**Screening crystals that contain phosphorus for a target band gap**

We are looking for a crystal among 11 crystals that contain phosphorus whose band gap is 2.3 eV, to within 0.1 eV. Each candidate is calculated with RS-DDH in VASP, one after the other. Before these calculations, the structures had already been relaxed with HSE06. Below is the mean atomic mass of each candidate, which is available before any of the new calculations.

```
candidate    structure  mean atomic mass (u)
AlGaIn3P5       C222_1                    60
Al3BP4            Amm2                    27
Al2In3P5         I-4m2                    55
Al4Sb2AsP           Cm                    57
Al3InP4           Amm2                    40
Al3GaIn6P10         C2                    57
Mg2PN3          Cmc2_1                    20
Ga2In3P5         I-4m2                    64
Al3GaP4           Amm2                    34
CdSiP2           I-42d                    51
InP           wurtzite                    73
```

Earlier results for crystals that contain phosphorus show that those with a higher mean atomic mass mostly have a smaller band gap. We use this to guide the choice of candidates. We started with Al4Sb2AsP, which gives 1.4 eV. That is too low, so the next candidate should have a lower mean atomic mass. We chose Al3InP4, whose mean atomic mass is 40 u, and it gives 2.0 eV. The last two results define a straight line that reaches the target at a mean atomic mass of about 32 u. Among those left, Al3GaP4 is closest (34 u), and its result is 2.2 eV. The result lies close enough to 2.3 eV, which makes this crystal the one we wanted. The search ended after three runs.